**Tuning the electron affinity of MgO (rock salt) by thickness of a film with (110) faces**

Which thickness of a film with (110) faces gives MgO (rock salt) an electron affinity of 2.645 eV, within 0.030 eV? Runs with PBE in Quantum ESPRESSO settle it. Calculations can be done at 4.5, 9, 13.5 and 18 Å and at no other setting.

The first run, at 18 Å, gives 2.531 eV. Starting at the extreme setting left a value that is too low. Every remaining setting lies on one side. The next run uses 13.5 Å and gives 2.559 eV. Right direction, too short a step. The next run goes on to 9 Å and gives 2.651 eV. This meets the target of 2.645 eV within the tolerance, and the search ends after three runs.